**Selecting one of the crystals of space group R3m by its formation energy**

Which of 13 crystals of space group R3m reaches a formation energy of −0.432 eV/atom, within 0.030 eV/atom? To answer this, I computed the formation energy of one candidate at a time with WC in SIESTA.

From earlier calculations, I compiled the volume per atom of all candidates, as listed below.

| candidate | volume per atom (Å³) |
|---|---|
| Si2GeC | 15.047 |
| TiWCN | 10.011 |
| GaIn3N4 | 14.796 |
| ZnCdTeSe | 28.504 |
| RbO3F | 19.400 |
| ZrGe2N4 | 11.607 |
| AlGa3Sb4 | 29.273 |
| Zr2Nb2VN5 | 10.720 |
| ZrRuSiN | 14.120 |
| ZnAlPSe | 21.741 |
| Ga3In2Sb4P | 29.785 |
| AlIn3N4 | 14.450 |
| Al2AsP | 22.018 |

For crystals of space group R3m, previous results indicate that the formation energy is mostly higher when the volume per atom is larger. This guided my selection.

I began with RbO3F and found a formation energy of −0.485 eV/atom. The value falls short of the target. I therefore chose a candidate with a larger volume per atom, namely ZnAlPSe (21.741 Å³), and obtained −0.590 eV/atom. With ZnAlPSe, the value went the wrong way, despite the rule of thumb. I conclude that the volume per atom is not all that counts, and I continued with the remaining candidates. Since the result is below the target, the next candidate was Al2AsP, with a larger volume per atom of 22.018 Å³. This gave −0.529 eV/atom. That is too low. Moving to a larger volume per atom, I calculated ZnCdTeSe, whose volume per atom is 28.504 Å³, and found −0.428 eV/atom. The crystal thus meets the criterion, and the search was complete after four runs.